Ta3Si2Ge4 (C222): finding the right strain along [001] under uniaxial stress for a target transverse strain

What strain along [001] under uniaxial stress puts the transverse strain of Ta3Si2Ge4 (C222) at -0.26 %? Within 0.04 % is good enough. We try settings one by one with r2SCAN in VASP 6.6.1. We can't pick any setting we like. We can run at -2, -1, +1 and +2 %, and only there.

First run: +1 %. Result: -0.19 %.

The last value was too high. We know a crystal that is stretched in one direction usually shrinks across it. That tells us the side to search. +2 % is next, and it gives -0.37 %.

+1 % and +2 % are neighbours. The target of -0.26 % lies between their results. Neither result is within the tolerance, though. The closest is +1 %, with -0.19 %. A straight line between the two reaches -0.26 % at about +1.4 %.